# A target volume per atom sought within crystals of space group P-3m1 that contain chlorine

The question addressed here is which of 9 crystals of space group P-3m1 that contain chlorine reaches a volume per atom of 28.9 Å³, with a tolerance of 0.6 Å³. It is answered by calculating the volume per atom with PBE in the unnamed plane-wave code, candidate by candidate. The table below gives the known mean atomic mass for every candidate.

```
candidate  mean atomic mass (u)
Ga2Cl3                       49
Mn2Cl3                       43
Sn3Cl2                       85
CsGaCl2                      68
Sc3Cl2                       41
Ca3Cl2                       38
B2Cl3                        26
KZr2Cl6                      48
Na3Cl2                       28
```

Earlier results for crystals of space group P-3m1 that contain chlorine show that those with a higher mean atomic mass mostly have a larger volume per atom. This trend guides the choice of the next candidate.

The initial calculation, for B2Cl3, returns 18.3 Å³.

With the value too low, KZr2Cl6 is chosen next for its higher mean atomic mass of 48 u. The calculation returns 25.0 Å³.

The straight line defined by the last two results meets the target at a mean atomic mass of approximately 61 u. The next calculation is therefore for CsGaCl2, whose mean atomic mass of 68 u is the closest available, and it gives 35.6 Å³.

A linear estimate from the two most recent results places the target near a mean atomic mass of 55 u. The closest remaining candidate is Ga2Cl3 (49 u), which yields 27.3 Å³.

After four runs, the search is closed without a result. The rule used to select candidates, taken together with the values already computed, places the required mean atomic mass between 49 u and 68 u. No untried candidate lies in this range. Of the crystals examined, Ga2Cl3 came nearest, with 27.3 Å³.